**Worked example: the pressure at which SnBi2Te4 (I-4m2) reaches a given lattice parameter c**

Worked exercise: using PBE in GPAW 26.7.0, determine the pressure for which the lattice parameter c of SnBi2Te4 (I-4m2) equals 12.43 Å to within 0.02 Å. We are restricted to the settings 0, 1, 2, 3 and 4 GPa, since runs are possible at these and at no others.

A first calculation at 0 GPa yields 12.57 Å. It is known that pressure usually shortens the lattice parameters. With the present result too high, that points us towards 1 GPa, and the calculation there gives 12.44 Å. We are within the tolerance, so the search is complete.